# Searching over the biaxial strain in the (001) plane for a wanted volume per atom of NiPd2PtGe4 (Pm)

The volume per atom of NiPd2PtGe4 (Pm) depends on the biaxial strain in the (001) plane. We look for the biaxial strain in the (001) plane that gives 15.86 Å³, within 0.01 Å³. For this we run SevenNet-0 calculations in SevenNet. The runs are limited to -2.4, -1.6, -0.8 and 0 %.

At -0.8 %, the first run gives 15.79 Å³.

The last result was too low. The next step follows from the fact that stretching a crystal usually gives it more volume. We therefore try 0 %. The run gives 15.86 Å³. This value is close enough to the target. No further runs are needed.